For Tl3AsS3 (R3m), we look for the biaxial strain in the (0001) plane that gives a strain normal to the plane of 1.961 % within 0.200 %. Each run is a calculation with PBEsol in VASP. Each run must use one of the following settings: -1.6, -0.8, +0.8 and +1.6 %.

Starting at −0.8 %, the value comes out as 0.935 %. The value obtained so far is too low. Since a crystal that is stretched in a plane usually gets thinner across it, the next run uses −1.6 %, which gives 1.892 %. With this value the target of 1.961 % is met within the tolerance, and the search is finished.